The task was to set the thickness of a hydrogen-capped film with (110) faces so that SiGe (zinc blende) had a band gap of 0.772 eV, within 0.050 eV. Calculations with WC in SIESTA 5.4.2 answered it. The geometries came from an earlier relaxation with PBE. The available settings were 4, 9.9, 15.9 and 21.8 Å. No others could be used.

The search began at 9.9 Å, which gave 1.104 eV.

The value lay above the target. One run could not tell us which way to move. At 15.9 Å, we got 0.900 eV.

The direction was right and the step too short. So we tried 21.8 Å, further on. The value was 0.780 eV.

The target was 0.772 eV, and this result fell within the tolerance. The search ended.